**Which of the indium-doped crystals has the wanted change in volume per atom**

Among 15 indium-doped crystals, I look for one with a change in volume per atom of 2.5 %, within 0.2 %, calculating one candidate at a time with r2SCAN+rVV10 in the unnamed plane-wave code.

The table below lists the distance to the site's neighbours of each candidate from earlier calculations.

```json
[
  {"candidate": "Mg2SiO4", "crystal structure": "spinel", "defect": "In-doped, cell of 56 atoms", "mean distance to neighbours (Å)": 2.252},
  {"candidate": "ZnCd2Te3", "crystal structure": "Imm2", "defect": "In-doped, cell of 30 atoms", "mean distance to neighbours (Å)": 2.930},
  {"candidate": "CdSn5S6", "crystal structure": "Pm", "defect": "In-doped, cell of 24 atoms", "mean distance to neighbours (Å)": 2.676},
  {"candidate": "LuRu2Si2", "crystal structure": "I4/mmm", "defect": "In-doped, cell of 25 atoms", "mean distance to neighbours (Å)": 2.575},
  {"candidate": "GeSnO4", "crystal structure": "Cmmm", "defect": "In-doped, cell of 24 atoms", "mean distance to neighbours (Å)": 2.123},
  {"candidate": "GaAs", "crystal structure": "Pa-3", "defect": "In-doped, cell of 32 atoms", "mean distance to neighbours (Å)": 2.627},
  {"candidate": "ZnSiN2", "crystal structure": "Pna2_1", "defect": "In-doped, cell of 32 atoms", "mean distance to neighbours (Å)": 2.076},
  {"candidate": "Hf2SnSe3S3", "crystal structure": "P3m1", "defect": "In-doped, cell of 36 atoms", "mean distance to neighbours (Å)": 2.620},
  {"candidate": "BaHfN2", "crystal structure": "P4/nmm", "defect": "In-doped, cell of 32 atoms", "mean distance to neighbours (Å)": 2.258},
  {"candidate": "MgGa2O4", "crystal structure": "Imma", "defect": "In-doped, cell of 56 atoms", "mean distance to neighbours (Å)": 2.035},
  {"candidate": "MgCrF6", "crystal structure": "R-3", "defect": "In-doped, cell of 32 atoms", "mean distance to neighbours (Å)": 2.060},
  {"candidate": "SnBiSbTe4", "crystal structure": "C2/m", "defect": "In-doped, cell of 42 atoms", "mean distance to neighbours (Å)": 3.124},
  {"candidate": "HgSe", "crystal structure": "zinc blende", "defect": "In-doped, cell of 32 atoms", "mean distance to neighbours (Å)": 2.622},
  {"candidate": "TiO2", "crystal structure": "Pnma", "defect": "In-doped, cell of 24 atoms", "mean distance to neighbours (Å)": 2.124},
  {"candidate": "BeCd3Se2S2", "crystal structure": "Cmm2", "defect": "In-doped, cell of 32 atoms", "mean distance to neighbours (Å)": 2.621}
]
```

Among indium-doped crystals, a larger distance to the site's neighbours mostly goes with a smaller change in volume per atom, according to earlier results. That guides which candidate I try.

1. First comes In-doped ZnSiN2. Its change in volume per atom is 3.8 %.
2. Since the result lies above the target, I pick In-doped BaHfN2, whose distance to the site's neighbours is larger at 2.258 Å. It gives 0.3 %.
3. From the last two results, a straight line gives about 2.144 Å for the distance to the site's neighbours. I take In-doped TiO2 (2.124 Å), the nearest candidate left, and get 4.1 %.
4. That is too high, so I take a crystal with a larger distance to the site's neighbours next: In-doped Mg2SiO4, whose distance to the site's neighbours is 2.252 Å. It gives 2.5 %.

This lies within the tolerance, so the search ends with this crystal after four runs.